The question addressed here is at which pressure the lattice parameter c of BaCaZr2O6 (P4/mmm) comes to 8.286 Å, allowing a deviation of 0.005 Å. Calculations with rigid-ion Morse, run in LAMMPS, are used to answer it. Runs can be carried out at 0, 2, 4 and 8 GPa and at no other settings.

At 0 GPa, the starting point, the calculation yields 8.318 Å. The result up to here was too high. Given that pressure usually shortens the lattice parameters, the appropriate next setting was 4 GPa, and it gave 8.261 Å.

A linear estimate from the last two runs places the target near 2.2 GPa, so the next run is made at the nearest available setting, 2 GPa. It yields 8.289 Å. This is within the tolerance of the target, so the search ended here after three runs.

All of the runs discussed so far are collected in the following table, in the order in which they were made.

```
pressure (GPa)	c (Å)
0	8.318
4	8.261
2	8.289
```